**Setting the uniaxial stress of Mn2Fe2Ni3Pd (Pmmm) by adjustment of strain along [010] under uniaxial stress**

The objective is a uniaxial stress of 0.72 GPa for Mn2Fe2Ni3Pd (Pmmm), to within 0.10 GPa, by adjusting the strain along [010] under uniaxial stress. Each run is a PBE calculation in VASP 6.6.1. Calculations are available only at the following settings: -1.5, -0.75, +0.75 and +1.5 %.

At -1.5 %, the initial run gives -1.30 GPa. The value so far is too low. Since more stretching needs more tensile stress, the next run uses +0.75 %, which gives 0.78 GPa.

This meets the tolerance, and the search is complete after two runs. Interpolated between the runs, the setting for exactly 0.72 GPa is about +0.685 %.